Pressure as a means to set the lattice parameter c of In2TeSe (R3m)

At which pressure does the lattice parameter c of In2TeSe (R3m) reach 24.2539 Å, within 0.1000 Å? We answer this with r2SCAN+D3(BJ) calculations in GPAW 26.7.0. Calculations are available only at 0, 2, 4 and 8 GPa.

The first run, at 8 GPa, gives 23.9907 Å. With the value too low, the next step follows from physics: pressure usually shortens the lattice parameters. Hence 2 GPa, giving 24.9775 Å. Since the results at 2 GPa and 8 GPa enclose the target, we calculate at 4 GPa and obtain 24.5203 Å. Between the adjacent settings 4 GPa and 8 GPa, the result crosses the target of 24.2539 Å without either falling within tolerance. 8 GPa is closest, with 23.9907 Å. Linear interpolation gives about 6.0 GPa.

Runs are summarized below in the sequence in which they were carried out.

```
pressure (GPa),c (Å)
8,23.9907
2,24.9775
4,24.5203
```